Search over pressure for GaInN2 (P6_3mc): the density should come to 7.009 g/cm³ within 0.020 g/cm³. Calculations: PBE, VASP. Calculations can be done at 0, 2, 4, 6 and 8 GPa only.

At 2 GPa the calculation gives 6.837 g/cm³.

The value so far is too low. Since pressure raises the density, the next setting is 6 GPa, which gives 7.023 g/cm³.

That lies close enough to the target of 7.009 g/cm³, and the search stops here after two runs.

Between the runs, an interpolation puts exactly 7.009 g/cm³ at about 5.70 GPa.